Si7C (P-43m): strain along [001] under uniaxial stress required for a target mean nearest-neighbour distance

Search over the strain along [001] under uniaxial stress for Si7C (P-43m), target mean nearest-neighbour distance 2.149 Å, tolerance 0.001 Å. Method PBE, program CP2K. Runs can be set up at 0, +1, +2 and +3 %. Intermediate settings are not possible.

At 0 % the first run gives 2.137 Å.
So far the value is too low. The next run uses +1 %, chosen because stretching a crystal usually moves its atoms apart. It gives 2.141 Å.
From a linear estimate through the last two points, the target lies at about +3.0 %. The nearest setting available is +3 %, which gives 2.148 Å.
The target was 2.149 Å, and this result is within tolerance. Done.